The aim here is to find the biaxial strain in the (001) plane at which the mean nearest-neighbour distance of Sr2Ti2Sb2OF2 (I4/mmm) equals 2.449 Å to within 0.001 Å. The calculations use r2SCAN as implemented in the unnamed plane-wave code. Calculations are available only at 0, +0.75, +1.5 and +2.25 %.

A first calculation at 0 % yields 2.424 Å. It is known that stretching a crystal usually moves its atoms apart. Given a result that is too low, the search continued with +0.75 %, which gave 2.432 Å. A straight line through the previous two results crosses the target at about +2.34 %. Taking the nearest available setting, +2.25 %, yields 2.448 Å. This meets the target 2.449 Å within the tolerance, and no further run is needed.